We want to know at which pressure the effective electron mass of NaZnHCl2 (Pmmm) comes to 0.647 mₑ, allowing 0.002 mₑ either way. LDA calculations in SIESTA 5.4.2 will tell us. Before these calculations, all structures were relaxed with PBE. In this exercise, calculations are limited to 0, 5, 10, 15 and 20 GPa.

Our first run is at 0 GPa. The result is 0.729 mₑ. With 5 GPa, the next run gives 0.689 mₑ. This is the only direction left, because the first run used the last setting at one end of the range and its value was too high. From a straight line through the last two points, the target should lie near 10.2 GPa. The closest setting we can use is 10 GPa, and there the result is 0.661 mₑ. The direction was right, the step too small. At 20 GPa, further along, the result is 0.642 mₑ. One of the runs at 10 GPa and 20 GPa is above the target and the other below, so we go to 15 GPa in between. The result is 0.648 mₑ. That meets the target of 0.647 mₑ within the tolerance, and the search ends.